## A screen of films with (110) faces that contain carbon for a target electron affinity

Our target is an electron affinity of 2.81 eV, within 0.08 eV, among 9 films with (110) faces that contain carbon. Candidates are calculated one at a time with r2SCAN in GPAW.

Earlier calculations give the band gap for every candidate, as summarised in the following table.

| candidate | crystal structure | film | band gap (eV) |
|---|---|---|---|
| TaC(110) | zinc blende | 6.8 Å | 0.29 |
| CaC2(110) | I4/mmm | 13.5 Å | 1.78 |
| Al4CO4(110) | Cmc2_1 | 9.6 Å | 0.33 |
| SiC(110) | zinc blende | 12.3 Å, H-capped | 2.21 |
| C(110) | diamond | 7.5 Å, H-capped | 2.56 |
| HfSi2C3(110) | Cmc2_1 | 5.0 Å | 1.33 |
| Si2GeC(110) | I-42d | 3.5 Å | 0.88 |
| SnC(110) | zinc blende | 5.4 Å, H-capped | 2.59 |
| Ge3C2(110) | Imm2 | 11.4 Å | 0.29 |

We are guided by earlier results for films with (110) faces that contain carbon, in which a larger band gap mostly came with a smaller electron affinity. The first candidate is Ge3C2(110), with an electron affinity of 4.49 eV. To bring the result down, we pick a crystal with a larger band gap, namely CaC2(110) (1.78 eV), and obtain 3.37 eV. A linear estimate from the two latest results points to a band gap around 2.52 eV, and C(110) (2.56 eV) is the nearest candidate still left. It gives 0.64 eV. The last two results, joined by a straight line, suggest a band gap of about 1.94 eV. Among the remaining crystals, SiC(110) with 2.21 eV is closest. Its result is 3.03 eV. Our results, together with the rule that guided the search, narrow the band gap of the wanted crystal to a window from 2.21 eV to 2.56 eV. No untried candidate lies in that window, so the search ends here after four runs. The closest result was 3.03 eV for SiC(110).